Which biaxial strain in the (001) plane gives SiGe (zinc blende) a density of 3.993 g/cm³, within 0.008 g/cm³? Runs with PBEsol in GPAW settle this. Calculations can only be run at the following settings: -2.25, -1.5, -0.75 and 0 %.

The first run, at 0 %, gives 3.898 g/cm³. At present the value is too low. It is known that stretching a crystal usually lowers its density, so the search moves to −1.5 %. This gives 3.972 g/cm³. Linearly, the target would lie at about −1.93 %. The closest setting available is −2.25 %. It gives 4.010 g/cm³. Neither −2.25 % nor −1.5 % gives a result within the tolerance, although the target of 3.993 g/cm³ lies between them and no setting exists in between. The closest result is that of −2.25 %, namely 4.010 g/cm³. A straight line through the two results meets the target at about −1.91 %.

All the runs mentioned so far are given in the table below, in the order of calculation.

\begin{tabular}{lr}
\hline
strain (\%) & density (g/cm³) \\
\hline
0 & 3.898 \\
-1.5 & 3.972 \\
-2.25 & 4.010 \\
\hline
\end{tabular}